A minimum optical phonon frequency of 95 cm⁻¹, within 1 cm⁻¹, is targeted for CaCuP (P6_3/mmc) by varying the strain along [0001] under uniaxial stress. All runs were made in the unnamed plane-wave code with r2SCAN. Only a fixed set of settings can be used for the runs, namely -3, -1.5, 0, +1.5 and +3 %.

At 0 %, a value of 102 cm⁻¹ is obtained.
Too high a value is obtained. To find the direction, a further run was made at +1.5 %, with a result of 98 cm⁻¹.
The linear estimate based on the last two points is about +2.6 %. Since +3 % is the nearest setting that can be used, it was run next and yields 95 cm⁻¹.
With this, the tolerance is satisfied and the search was stopped.